Search over strain along the line at right angles to a shortest lattice vector under uniaxial stress for a target mean nearest-neighbour distance in C (single layer)

The question addressed here is what strain along the line at right angles to a shortest lattice vector under uniaxial stress gives C (single layer) a mean nearest-neighbour distance of 1.425 Å, within 0.001 Å. It is answered by a sequence of PBE calculations in VASP. Calculations are available only at the following settings: -2, -1, 0, +1 and +2 %.

Starting at +1 %, the value obtained is 1.428 Å. So far the result is too high. It is known that stretching a crystal usually moves its atoms apart. The search therefore moves to 0 %, which yields 1.425 Å. This value meets the target of 1.425 Å within the tolerance, which concludes the search.